### A target refractive index among crystals that contain cadmium

The workflow calculates the refractive index of 14 crystals that contain cadmium, one at a time. It stops when a result lies within 0.04 of 1.82. The calculations use PBE in Quantum ESPRESSO 7.5. Earlier calculations give the band gap for every candidate. They are listed below.

```
candidate  structure  band gap (eV)
RbKCd2F6       Fm-3m           3.06
CdPtF6           R-3           2.05
Mg2ZnCdS4      I-42m           2.27
BaCdF4        P4/mmm           3.78
Al2CdS4       spinel           2.43
Ga2CdSe4         I-4           1.33
CdPb3F8        Pm-3m           4.12
CdZnS2        Pmn2_1           1.38
CdZnS2         P-4m2           1.34
MgCdTe2        P-4m2           1.37
Mg3CdF8        Pm-3m           4.55
Zn2CdS3       Cmc2_1           1.65
Ba3CdF8        Pm-3m           4.48
Cd3PbF8        Pm-3m           2.73
```

Earlier results for crystals that contain cadmium show that those with a larger band gap mostly have a lower refractive index. This guides the choice of candidates.

Al2CdS4 is calculated first. It gives 2.53. The value is too high. CdPb3F8 is calculated next, because its band gap of 4.12 eV is larger. The result is 1.80. This is the crystal the search was looking for. It was found after two runs.